# The mean nearest-neighbour distance of TiRuO3 (R3c) as a function of pressure

This section locates, by r2SCAN calculations in VASP, the pressure for which the mean nearest-neighbour distance of TiRuO3 (R3c) equals 1.9492 Å within 0.0006 Å. Calculations are available only at 0, 2.5, 5 and 7.5 GPa.

At 0 GPa, the first calculation yields 1.9619 Å.

It is known that pressure usually brings the atoms closer together. As the result was too high, the search moved to 5 GPa and obtained 1.9534 Å.

A straight line through the two most recent points meets the target near 7.5 GPa. The run at 7.5 GPa, the nearest possible setting, yields 1.9492 Å.

This result lies within the tolerance, which ends the search after three runs.